At which biaxial strain in the (100) plane does Cu3Ag3Sn2 (Pmm2) attain a strain normal to the plane of 0.84 %, to within 0.20 %? This was determined from r2SCAN calculations performed with the unnamed code. Calculations are available only at the following settings: -1.5, -0.75, +0.75 and +1.5 %.

The first setting, −1.5 %, gives a value of 1.65 %. It is known that a crystal that is stretched in a plane usually gets thinner across it. As the value so far was too high, the search moved to −0.75 %, where the result was 0.86 %. The result is within the tolerance, so no further runs were required.